This section determines the share of Hf replaced by Sn for which the lattice parameter a of ZrHf3Se8 (single layer) is 7.66 Å within 0.01 Å. All runs use PBE in VASP 6.6.1. Runs are available at 0, 33.3, 66.7 and 100 % and at no intermediate or further settings.

Starting at 100 %, the calculated value is 7.72 Å. The first run used a setting at one end of the available range, and the result was too high. Only settings on one side are therefore left, and 66.7 % was run next. It gave 7.67 Å. This is within the tolerance, so the search ends after two runs.